Among 10 crystals of four elements we look for a crystal whose maximum zone-centre phonon frequency without LO shift is 155 cm⁻¹ to within 20 cm⁻¹. Each candidate is calculated separately with PBEsol, using the unnamed plane-wave code. Earlier calculations have already determined the bulk modulus of each candidate. These values are listed here.

```
candidate,bulk modulus (GPa)
Sr2ScNbO6 (P4/mmm),161.6
ZnInAsTe (R3m),52.3
AlGaIn2P4 (Cm),75.7
Zr2TiPdSi4 (Pm),148.8
ScNbPb2O6 (Amm2),108.2
Ba2TiPbO6 (Fm-3m),147.7
Ba2Ag2BiP (P-6m2),47.0
Mg2SiGeSe6 (R3),64.0
Al2BSb2As (Cm),71.7
Al3GaIn2N6 (P3m1),170.6
```

Earlier results for crystals of four elements show that those with a higher bulk modulus mostly have a higher maximum zone-centre phonon frequency without LO shift. This guides the choice of candidates. First, Al2BSb2As is calculated, with a maximum zone-centre phonon frequency without LO shift of 583 cm⁻¹. The result is above the target. The next candidate should have a lower bulk modulus, and Ba2Ag2BiP (bulk modulus 47.0 GPa) gives 166 cm⁻¹. This matches the target of 155 cm⁻¹ within the tolerance. The crystal sought has been found.